Pressure required for a target mean nearest-neighbour distance in Si2Sn3Pb3 (Pmm2)

For Si2Sn3Pb3 (Pmm2), the pressure giving a mean nearest-neighbour distance of 2.731 Å, within 0.002 Å, is located through PET-OMat-S calculations in UPET 0.3.1. The available settings are limited to 0, 0.5, 1 and 2 GPa. No other values can be run.

At 0 GPa, the result is 2.775 Å. Pressure usually brings the atoms closer together. As the value is too high, 0.5 GPa is the next setting to try. It gives 2.764 Å.

A straight-line estimate gives about 2.00 GPa. The nearest setting, 2 GPa, yields 2.732 Å. The result lies within the tolerance, and no further runs are needed.